### The band gap of Cs2AgBiCl6 (Fm-3m) as a function of pressure: work so far

For Cs2AgBiCl6 (Fm-3m), the task is to tune the pressure until the band gap is 1.40 eV, within 0.01 eV. Each setting is calculated with LDA in GPAW 26.7.0. The crystal structures were relaxed beforehand with PBEsol, a different method from the one used for these values. Only the settings 0, 1, 2 and 4 GPa are available for runs.

The first run, at 0 GPa, gives 1.49 eV.

The first run already used the setting at the end of the range, and its value came out too high. Only settings on one side remain, so the next run used 2 GPa, which gave 1.40 eV.

This lies close enough to the target value of 1.40 eV, so no further runs are needed.